The band gap of crystals with the wurtzite structure: a screening study

To identify which of 10 crystals with the wurtzite structure has a band gap of 1.0 eV, within 0.2 eV, candidates are calculated singly with PW91 in Elk. Structural relaxation preceded these calculations and was carried out with PBEsol.

Known values of mean atomic mass for all candidates are given below.

```
candidate  mean atomic mass (u)
AlN                       20.49
MgSe                      51.64
CdSe                      95.69
GaAs                      72.32
HgSe                     139.78
BN                        12.41
MgO                       20.15
BP                        20.89
CdS                       72.23
GaSb                      95.74
```

Earlier results for crystals with the wurtzite structure show that a higher mean atomic mass mostly comes with a smaller band gap. This trend guides the choice of candidates. For CdSe, the first candidate, the band gap comes out as 0.6 eV. With the result too low, the search turns to a lower mean atomic mass. GaAs, with 72.32 u, gives 0.4 eV. The result of GaAs did not follow the working rule and moved away from the target. Other factors besides the mean atomic mass are involved, and further candidates are calculated. Since the value falls short of the target, a crystal with a lower mean atomic mass is chosen next. This is MgSe, at 51.64 u, which gives 2.6 eV. Drawing a straight line through the two latest results gives a mean atomic mass of roughly 66.68 u. Among the candidates left, CdS (72.23 u) is closest and gives 1.2 eV. This lies inside the tolerance, which identifies this crystal as the one sought.